Crystals that contain zirconium screened for a target bulk modulus

Using UPET 0.3.1 with PET-MAD-S 1.6, the bulk modulus was computed candidate by candidate to find which of 13 crystals that contain zirconium comes to 209.06 GPa within 6.00 GPa.

For reference, the table below lists the volume per atom of all candidates, taken from earlier calculations.

| candidate | structure | volume per atom (Å³) |
|---|---|---|
| Zr2HfNb2N5 | R3m | 11.55 |
| ZrWSi4 | C2/m | 15.07 |
| ZrVSi2 | P2_1/m | 15.33 |
| YZrHCl | R3m | 19.46 |
| Zr2As3S12N | Pm | 25.18 |
| YZrHf2 | P-6m2 | 24.64 |
| Zr2AlSb3 | P-4m2 | 22.84 |
| Zr3HfTiN5 | Imm2 | 11.58 |
| Zr2TiMoN4 | P2/m | 10.91 |
| Zr5SiN6 | C2/m | 11.46 |
| Zr4GeC3 | P-43m | 18.75 |
| Zr2RuN | P6_3/mmc | 15.25 |
| Zr3Ge3N8 | R-3m | 11.80 |

The choice of candidates was guided by earlier results for crystals that contain zirconium, in which those with a larger volume per atom mostly show a lower bulk modulus.

Calculation starts with Zr2TiMoN4, which gives 247.60 GPa. As the value is above the target, Zr2RuN is chosen next for its larger volume per atom of 15.25 Å³, and it gives 192.18 GPa. Next, ZrWSi4 is chosen, since its volume per atom of 15.07 Å³ lies nearest to 13.93 Å³, where a straight line through the last two results meets the target. It gives 142.12 GPa. This step, to ZrWSi4, took the result away from the target despite the rule of thumb, and the volume per atom is therefore not all that matters. Since the value falls short, a candidate with a smaller volume per atom comes next. That is Zr5SiN6 (11.46 Å³), which gives 214.67 GPa. This crystal is therefore the one sought, and the search ends here.